Task: among 12 films with (10-10) faces that contain sulfur, find one with an ionisation energy of 6.222 eV, within 0.080 eV. Each candidate is calculated separately with r2SCAN in VASP.

Known from earlier calculations, the mean nearest-neighbour distance of each candidate is given in the following table.

| candidate | crystal structure | film | mean nearest-neighbour distance (Å) |
|---|---|---|---|
| HgS(10-10) | wurtzite | 7.2 Å | 2.485 |
| Mg3Se2S(10-10) | P-3m1 | 6.6 Å | 2.434 |
| Cd2SeS(10-10) | P6_3mc | 11.0 Å | 2.523 |
| ZnS(10-10) | wurtzite | 9.8 Å | 2.273 |
| MgZn3Cd2S6(10-10) | P31m | 11.7 Å | 2.345 |
| MgPb3S4(10-10) | R-3m | 5.8 Å | 2.585 |
| CdS(10-10) | wurtzite | 14.3 Å | 2.503 |
| Zr2HfS6(10-10) | P-3m1 | 8.1 Å | 2.443 |
| ZnPbSeS(10-10) | P6_3mc | 3.4 Å | 2.445 |
| MgS(10-10) | P6_3mc | 6.9 Å | 2.379 |
| CdPbSeS(10-10) | P6_3mc | 7.1 Å | 2.640 |
| BeS(10-10) | wurtzite | 14.8 Å | 2.067 |

For films with (10-10) faces that contain sulfur, the mean nearest-neighbour distance and the ionisation energy mostly move in opposite directions in earlier results, with a larger mean nearest-neighbour distance going with a lower ionisation energy. The choice below follows this. As a first candidate, CdPbSeS(10-10) gives 5.520 eV. That is too low, so the next candidate should have a smaller mean nearest-neighbour distance: CdS(10-10), with 2.503 Å. It gives 6.194 eV. The search among the candidates therefore ends with this crystal, whose result lies within the tolerance.